Searching among crystals of space group P3m1 for a given density

Among 11 crystals of space group P3m1, which reaches a density of 5.4 g/cm³ to within 0.3 g/cm³? VASP calculations with PBE, one candidate at a time, will tell.

The table gives the known mean atomic mass of every candidate.

| candidate | mean atomic mass (u) |
|---|---|
| LuBiO3 | 86 |
| NbV5C3N3 | 35 |
| BaHg2TeC | 136 |
| Al3PtIr | 94 |
| Pd2Ir2SiGe | 116 |
| Al3SbP2 | 44 |
| NdYO3 | 56 |
| TaNb2Co8Mo | 78 |
| V3Co2NiSi3 | 46 |
| Y2Al3BN6 | 29 |
| NbVC | 52 |

Earlier results for crystals of space group P3m1 show that those with a higher mean atomic mass mostly have a higher density. This guides the choice of candidates.

The first candidate is NdYO3, with a density of 6.4 g/cm³. Above the target. Next is Al3SbP2, whose mean atomic mass is lower at 44 u, with a result of 3.1 g/cm³. A straight line through the last two results puts the target at a mean atomic mass of about 52 u. Nearest among the rest is NbVC (52 u), which gives 6.8 g/cm³. The linear estimate is a mean atomic mass of about 49 u. Of the remaining candidates, V3Co2NiSi3 comes closest with 46 u, and it gives 5.6 g/cm³. This crystal matches the target value 5.4 g/cm³, so the search stops after four runs.